For LiGaTe2 (R3m), the question is which thickness of a film with (11-20) faces brings the minimum direct gap to 1.150 eV, within 0.040 eV. This is answered by calculations with PBE in the unnamed code. Runs are limited to 6.6, 11, 15.4 and 19.8 Å, and no intermediate settings are available.

We begin at 11 Å, which gives 0.681 eV. As the result is too low and the direction of change is not yet known, a second calculation follows at 15.4 Å. It yields 0.437 eV. This step went in the wrong direction. A run at 6.6 Å, on the other side, gives 1.125 eV. With this, the target of 1.150 eV is met within the tolerance, and the search stops here.